Objective: identify which of 8 crystals of space group I4/mmm that contain platinum has a maximum atomic spin moment of 0.68 μB, within 0.08 μB. The maximum atomic spin moment is calculated for one candidate at a time with PBEsol in Quantum ESPRESSO 7.5.

For each candidate, the density of states near the Fermi level from earlier calculations is as follows.

| candidate | DOS within 0.2 eV of the Fermi level (states/eV per atom) |
|---|---|
| Fe4Ni3Pt | 0.6 |
| Ni2Pt | 1.6 |
| Co8Pt | 1.0 |
| Mn4Pt5 | 0.8 |
| Co4Pt5 | 1.0 |
| Fe2Pt | 0.9 |
| HfCo2Pt2 | 0.9 |
| VPt3 | 0.9 |

In earlier results for crystals of space group I4/mmm that contain platinum, crystals with a higher density of states near the Fermi level mostly had a smaller maximum atomic spin moment, and this is used to direct the search.

Run 1, Fe2Pt: 2.75 μB.

The value is too high. Co8Pt, with its higher density of states near the Fermi level of 1.0 states/eV per atom, is calculated next and yields 1.75 μB.

To lower the result, Ni2Pt is chosen, whose density of states near the Fermi level is higher (1.6 states/eV per atom). Its value is 0.73 μB.

The result agrees with the target of 0.68 μB within the tolerance. This crystal is therefore the one sought, found after three runs.